We seek a crystal with a mean nearest-neighbour distance of 1.89 Å, within 0.01 Å, among 13 crystals of space group R3m that contain oxygen. Each candidate is calculated in turn with PBE, using VASP. The mean atomic mass is already known for every candidate. The table below lists it.

| candidate | mean atomic mass (u) |
|---|---|
| CoPdSeO | 65.1 |
| CsLiNb2O6 | 42.2 |
| HfTiPb2O6 | 73.7 |
| GaCuO2 | 41.3 |
| Zn4GeO5 | 41.4 |
| In2O3 | 55.5 |
| HfSi2GeO8 | 36.3 |
| Zr2SiGeO8 | 34.3 |
| Zn3Cd2O5 | 50.1 |
| VWCO | 65.7 |
| RbClO3 | 33.8 |
| Fe2SbAsO6 | 40.4 |
| CdCoO2 | 50.8 |

Earlier work on crystals of space group R3m that contain oxygen links the mean atomic mass to the mean nearest-neighbour distance. Where the mean atomic mass is higher, the mean nearest-neighbour distance is mostly larger as well. This guides the selection.

1. For the first candidate, HfSi2GeO8, the mean nearest-neighbour distance is 1.66 Å.
2. This result is too low. A crystal with a higher mean atomic mass is taken next. This is In2O3, with a mean atomic mass of 55.5 u, and it gives 2.15 Å.
3. A linear estimate from the last two results places the target near a mean atomic mass of 45.3 u. The closest remaining candidate is CsLiNb2O6, at 42.2 u. Its result is 1.99 Å.
4. The target lies below this value. The next crystal should have a lower mean atomic mass, and GaCuO2, at 41.3 u, is chosen. Its result is 1.92 Å.
5. Since the result is too high, a candidate with a lower mean atomic mass is chosen. Fe2SbAsO6 has a mean atomic mass of 40.4 u and gives 1.89 Å.

This crystal meets the target of 1.89 Å within the tolerance. Five runs were needed in total.